This memo covers a search through 8 crystals of two elements for a minimum optical phonon frequency of 83.00 cm⁻¹, with a tolerance of 5.00 cm⁻¹. I run PBE calculations in GPAW on one candidate at a time. Earlier calculations give the volume per atom for each candidate, as follows.

```
candidate           volume per atom (Å³)
FePt (P4/mmm)                     14.053
SrSi2 (CdI2 type)                 23.761
SnO2 (Pbcn)                       12.247
SiGe (P2_1/m)                     22.083
HgS (wurtzite)                    27.099
MnB2 (P6/mmm)                      7.576
ScIn3 (Cu3Au type)                23.200
CdF2 (fluorite)                   13.656
```

Earlier results for crystals of two elements show that those with a larger volume per atom mostly have a lower minimum optical phonon frequency. This relation guides the choice among the candidates.

Starting with HgS, I obtain a minimum optical phonon frequency of 25.44 cm⁻¹. That is too low, so the next candidate should have a smaller volume per atom. I chose ScIn3, whose volume per atom is 23.200 Å³. It gives 84.41 cm⁻¹. That matches the target of 83.00 cm⁻¹, and the search ends after two runs.